**Finding the biaxial strain in the (001) plane that gives Bi3SbTe6 (R3m) the wanted strain normal to the plane**

Our question is this: which biaxial strain in the (001) plane brings the strain normal to the plane of Bi3SbTe6 (R3m) to 1.23 %, to within 0.10 %? To find out, we run calculations with PET-OMat-S+D3(BJ) in UPET. One practical point before we go on: calculations can be done only at -1, -0.5, +0.5 and +1 %.

Our first run is at +1 %. It gives −1.30 %.
The current result is too low. We can use what we know, namely that a crystal that is stretched in a plane usually gets thinner across it, to pick +0.5 % as the next setting. It gives −0.64 %.
If we draw a straight line through the last two results, it hits the target at about −0.92 %. We run the nearest available setting, −1 %, and get 1.28 %.
Good, that lies within the tolerance of the target value. The search ends here.